Among 10 single layers, a crystal with an electron affinity of 3.702 eV, to within 0.040 eV, was sought. Candidates were calculated one after another with LDA, using GPAW with local orbitals. The crystal structures had been relaxed beforehand with rev-vdW-DF2. Previously calculated values of the band gap for the candidates were as follows.

| candidate | band gap (eV) |
|---|---|
| Ag2ReCl6 | 0.4 |
| WMoS4 | 1.8 |
| Al2InTlBr8 | 2.3 |
| MoTe2 | 1.1 |
| GaTe | 1.4 |
| SnSe | 0.9 |
| GeS | 1.5 |
| SiC | 2.4 |
| MnZnBr4 | 1.4 |
| Sb2Te2Se | 0.6 |

Earlier work on single layers had shown a general tendency for a larger band gap to accompany a smaller electron affinity, and the search followed this tendency.

The search began with WMoS4, which gave an electron affinity of 4.323 eV.

Being too high, the result led to the choice of Al2InTlBr8, a crystal with a larger band gap of 2.3 eV, which yielded 3.727 eV.

This result identified the crystal that had been sought, after two runs.